**Tuning the strain normal to the plane of GeSe (Pnma) by biaxial strain in the (100) plane**

The aim is to find the biaxial strain in the (100) plane at which GeSe (Pnma) has a strain normal to the plane of 0.5 %, to within 0.1 %. The runs use rVV10 in VASP. Only the settings -2, -1, +1 and +2 % are available, so the search is limited to these values.

Run one is at -2 %. It gives 1.0 %.

Because a crystal that is stretched in a plane usually gets thinner across it and the current value is too high, the next setting to try is +1 %. This yields -0.5 %.

From the last two runs, a linear estimate points to -1.0 %. Rounding to the nearest available setting, we run at -1 % and obtain 0.5 %.

This meets the target of 0.5 % within the tolerance. The search is complete.